For BAsO4 (I-4), the question is which biaxial strain in the (001) plane gives an in-plane stress of -1.88 GPa, within 0.20 GPa. Calculations with PBE+D3(BJ), run in CP2K, are used to answer it. Keep in mind that runs exist only for -3, -1.5, +1.5 and +3 %, so the answer must be one of these settings.

Run one is made at +3 %. It gives 1.89 GPa. The value so far is too high. Since more stretching needs more tensile stress, the next setting to try is -1.5 %, which gives -0.91 GPa. A straight line through the last two runs reaches the target at about -3.1 %. The nearest available setting is -3 %, which gives -1.88 GPa. This is within the tolerance, so the search ends here.